**A search of crystals with the rock-salt structure for a given minimum direct gap**

The question to be answered is which of 13 crystals with the rock-salt structure has a minimum direct gap of 4.30 eV, within 0.10 eV. The minimum direct gap is calculated for one candidate at a time with AM05 in SIESTA.

For each candidate, the volume per atom has been calculated previously. These values are collected in the table.

```
candidate  volume per atom (Å³)
BaO                       21.23
PbSe                      29.36
KH                        23.11
BaSe                      35.68
BaS                       32.39
PbTe                      34.22
AgBr                      23.51
CaTe                      31.55
BaTe                      42.58
SrTe                      36.67
AlN                        8.33
NaBr                      27.34
MgO                        9.58
```

For crystals with the rock-salt structure, earlier results indicate that the minimum direct gap is mostly smaller where the volume per atom is larger. This trend is used in choosing the next candidate.

1. For BaS, taken first, the minimum direct gap comes out as 2.43 eV.
2. A value below the target calls for a crystal with a smaller volume per atom. The choice falls on BaO (21.23 Å³), which yields 2.04 eV.
3. The outcome for BaO moves away from the target, so the volume per atom is seen to be an imperfect guide. The search is continued with the remaining candidates. Since the result falls short of the target, the next candidate should have a smaller volume per atom. AlN is chosen (8.33 Å³), and 5.70 eV is obtained.
4. If the last two results are joined by a straight line, the target corresponds to a volume per atom of roughly 13.26 Å³. Among those not yet calculated, MgO (9.58 Å³) is nearest, and the result is 4.39 eV.

This crystal meets the target within the tolerance, and no further candidates are examined after four runs.